Tuning the density of CdPb5Te6 (C2/m) by strain along [010] under uniaxial stress

For CdPb5Te6 (C2/m), we look for the strain along [010] under uniaxial stress that gives a density of 7.700 g/cm³ within 0.006 g/cm³, using PET-MAD-S 1.6 calculations in UPET 0.3.1. The setup permits runs at 0, +1.5, +3 and +4.5 %. No intermediate or further settings enter the calculation.

Starting at 0 %, we find 7.815 g/cm³. So far the value is too high. We know that stretching a crystal usually lowers its density. The next run therefore uses +1.5 % and returns 7.777 g/cm³. A linear estimate from the last two runs places the target near +4.5 %. We run at +4.5 %, the closest setting available, and obtain 7.703 g/cm³. This is close enough to the target of 7.700 g/cm³, and the protocol ends after three runs.